The question considered here is which of 11 crystals with the Heusler structure that contain palladium has an elastic constant C12 of 124.6 GPa, within 5.0 GPa. The elastic constant C12 is calculated for one candidate at a time with MACE-MPA-0 in MACE 0.3.16.

Earlier calculations provide the volume per atom for every candidate. These values are given in the following table.

```
candidate  volume per atom (Å³)
LiPdSn2                   19.78
Au2PdSn                   18.59
LiPd2Sn                   15.99
Zn2AuPd                   15.26
FePd2Rh                   14.92
AuPd2Sn                   17.41
Ni2PdSn                   14.11
Ga2AuPd                   16.45
AgPd2Sn                   17.26
FePd2Ir                   15.00
FePd2Pt                   15.18
```

Among crystals with the Heusler structure that contain palladium, a larger volume per atom has generally gone together with a lower elastic constant C12 in earlier results, and the search makes use of this. LiPd2Sn is calculated first and gives 87.7 GPa. As the result falls short of the target, the next candidate should have a smaller volume per atom. FePd2Rh, with 14.92 Å³, gives 203.1 GPa. Drawing a straight line through the last two points, one expects the target at a volume per atom of roughly 15.65 Å³. Zn2AuPd, with 15.26 Å³, lies nearest to this and yields 122.8 GPa. The search thus ends with this crystal, whose value matches the target of 124.6 GPa within the tolerance.